To find a density of states near the Fermi level of 0.23 states/eV per atom, within 0.01 states/eV per atom, among 9 crystals of space group R3m, we calculate the density of states near the Fermi level of single candidates in turn, with optB86b-vdW in VASP 6.6.1. The crystal structures used here had been relaxed beforehand with PBE.

We start from the mean atomic mass of the candidates, known in advance and given in the following table.

\begin{tabular}{lr}
\hline
candidate & mean atomic mass (u) \\
\hline
Nb4WCN4 & 62.35 \\
Si2GeC & 35.20 \\
TiNbCN & 41.70 \\
Nb4CrCN4 & 49.17 \\
Nb4MoCN4 & 53.56 \\
Y2Ni3PCl & 60.05 \\
TiAlWC & 67.67 \\
ZnGeAsP & 60.98 \\
ZnCoTeO & 66.98 \\
\hline
\end{tabular}

Among crystals of space group R3m, a higher mean atomic mass has mostly gone together with a higher density of states near the Fermi level in earlier results, and this guides our choice.

The first candidate is Nb4WCN4, and its density of states near the Fermi level comes out as 0.44 states/eV per atom.

This is too high, so we turn to a crystal with a lower mean atomic mass: TiNbCN, whose mean atomic mass is 41.70 u. It gives 0.36 states/eV per atom.

The result is above the target. We therefore try Si2GeC, with a lower mean atomic mass of 35.20 u, and obtain 0.23 states/eV per atom.

That is close enough to the target of 0.23 states/eV per atom, so this crystal is our answer.